This report tracks a search for the biaxial strain in the (100) plane that brings the maximum zone-centre phonon frequency without LO shift of AlCuTe2 (I-42d) to 321.14 cm⁻¹ within 0.70 cm⁻¹, using HSE06 in the unnamed plane-wave code. Runs are possible only at -3, -1.5, 0, +1.5 and +3 %.

At 0 %, the first run gives 324.50 cm⁻¹. The value is too high, but a single run cannot tell which way to move. At -1.5 % we get 327.03 cm⁻¹.

A straight line through the last two runs reaches the target at about +2.0 %. The nearest available setting, +1.5 %, gives 321.53 cm⁻¹. The result meets the target of 321.14 cm⁻¹ within tolerance, and the search is complete.